**Setting the band gap of W2Te2SeS (P3m1) by biaxial strain in the (0001) plane**

Target: a band gap of 0.64 eV ± 0.02 eV for W2Te2SeS (P3m1). Setting varied: biaxial strain in the (0001) plane. Method: r2SCAN+D3(BJ) in VASP 6.6.1. Runs are available only at -3, -1.5, 0 and +1.5 %.

We begin at 0 % and obtain 0.59 eV.

Below target. A second point at −1.5 % is needed to see the direction and gives 0.64 eV.

The value falls inside the tolerance, and the search ends here.